**Identifying a crystal with a specified electronic permittivity among crystals of space group Pm**

A search was undertaken among 8 crystals of space group Pm for an electronic permittivity of 2.509, within 0.060. Candidates are treated individually, with r2SCAN in the unnamed plane-wave code. Before the present calculations, PBEsol had been used to relax the crystal structures. The table below records the band gap of the candidates, taken from earlier calculations.

<table>
<tr><th>candidate</th><th>band gap (eV)</th></tr>
<tr><td>Si2Ge3SnN8</td><td>2.7</td></tr>
<tr><td>Si3Ge3N8</td><td>3.8</td></tr>
<tr><td>MgScGaSnN4</td><td>1.7</td></tr>
<tr><td>ZrSi3Ge2N8</td><td>2.9</td></tr>
<tr><td>Li4Cd2GeSnS8</td><td>2.6</td></tr>
<tr><td>Zr3Si3N8</td><td>2.3</td></tr>
<tr><td>Sc4GaInN6</td><td>1.5</td></tr>
<tr><td>Ca4BrClF6</td><td>5.7</td></tr>
</table>

For crystals of space group Pm, a larger band gap has mostly been accompanied by a lower electronic permittivity in earlier results. This relation is used to direct the search.

The first candidate is Zr3Si3N8, whose electronic permittivity comes out as 5.590. Because the result is too high, a candidate with a larger band gap followed, namely Ca4BrClF6 with 5.7 eV. The calculated value is 2.469. This crystal is therefore the one sought, and the search is concluded after two runs.